At what strain along [110] under uniaxial stress does the uniaxial stress of BaSrHf2O6 (P4/mmm) come to -4.2 GPa, within 0.7 GPa? Calculations with PBEsol in VASP 6.6.1 answer this. The available settings are limited to -2.4, -1.2, +1.2 and +2.4 %.

The first calculation is done at +1.2 %. It comes out at 3.6 GPa. Our current value is too high, and more stretching needs more tensile stress. The search therefore moves to -1.2 %, which gives -2.0 GPa. The last two runs, joined by a straight line, put the target at roughly -2.1 %. At -2.4 %, the closest setting to that, the result is -5.7 GPa. The search ends without a match. The target of -4.2 GPa falls between the results of the neighbouring settings -2.4 % and -1.2 %, yet both miss it by more than the tolerance. Of the two, -2.4 % comes closest with -5.7 GPa. Drawing a straight line between them puts the target at about -1.9 %.

The table below lists all the runs described above, in the order in which they were made.

```
strain (%)  uniaxial stress (GPa)
1.2                           3.6
-1.2                         -2.0
-2.4                         -5.7
```